# Finding the pressure at which Zr3Hf2O10 (R-3m) reaches a target volume per atom

The aim is to find the pressure at which the volume per atom of Zr3Hf2O10 (R-3m) equals 10.319 Å³ to within 0.010 Å³. I use LDA calculations carried out with SIESTA. For this question I was limited to 0, 2, 4 and 6 GPa.

At 2 GPa, the first calculation yields 10.459 Å³. At this point my result was too high. It is known that pressure lowers the volume per atom, so the next setting I chose was 6 GPa, and it yielded 10.317 Å³. This is close enough to 10.319 Å³ to meet the tolerance, and I stopped there. An interpolation between the runs places exactly 10.319 Å³ near 5.94 GPa.